Calculations with PBEsol in the unnamed code, made one candidate at a time, are used to find which of 15 crystals of space group I-4m2 reaches a Young's modulus of 139.39 GPa, within 10.00 GPa.

For each candidate, the volume per atom has already been calculated. Those values are as follows.

| candidate | volume per atom (Å³) |
|---|---|
| ZrTiNb2N4 | 10.56 |
| LaTaSiGeO8 | 12.14 |
| Si4SnC5 | 11.32 |
| TiWC | 12.63 |
| HfPtRuSi2 | 15.22 |
| Zr2HfNbN4 | 11.36 |
| Mg2Cd3Te5 | 33.84 |
| TaAl2Ru | 14.96 |
| LiIn2BiS2 | 26.65 |
| AlGa2In2P5 | 22.17 |
| MgHg4Se5 | 28.28 |
| BaMgAgGe2 | 22.87 |
| ThGaSi | 20.79 |
| Si4PbC5 | 11.63 |
| Cd3Hg2SeS4 | 25.62 |

Earlier results for crystals of space group I-4m2 show that those with a larger volume per atom mostly have a lower Young's modulus, which helps to guide the choice.

Beginning with LaTaSiGeO8, we obtain a Young's modulus of 197.03 GPa.

Too high, so we turn to a larger volume per atom, choosing HfPtRuSi2 (15.22 Å³), which gives 248.49 GPa.

The result for HfPtRuSi2 is further from the target than before, against the rule of thumb, which means the volume per atom does not tell the whole story. The search goes on regardless. To bring the value down, the next choice has a larger volume per atom: AlGa2In2P5, at 22.17 Å³, giving 105.24 GPa.

A straight line through the last two points suggests a volume per atom near 20.51 Å³. Of those left, ThGaSi (20.79 Å³) comes closest, and yields 133.15 GPa.

With that result, the search has found its crystal, after four runs.